## Search over pressure for a target volume per atom in Re3B (Cmcm)

This section determines the pressure required for Re3B (Cmcm) to reach a volume per atom of 11.977 Å³ within 0.020 Å³. All runs were performed in SIESTA at the WC level. Only the settings 0, 4, 8 and 12 GPa can be used for the runs.

The search was started at 0 GPa, where a value of 12.329 Å³ was obtained. As the result is too high and pressure lowers the volume per atom, the search was moved accordingly. With 8 GPa, 12.089 Å³ was obtained.

From a straight line through the last two points, the target is expected at approximately 11.7 GPa, so the nearest available setting, 12 GPa, was used next, giving 11.979 Å³. This lies within the tolerance, and the search was completed.

All runs described above are listed in the following table in the order in which they were carried out.

| pressure (GPa) | volume per atom (Å³) |
|---|---|
| 0 | 12.329 |
| 8 | 12.089 |
| 12 | 11.979 |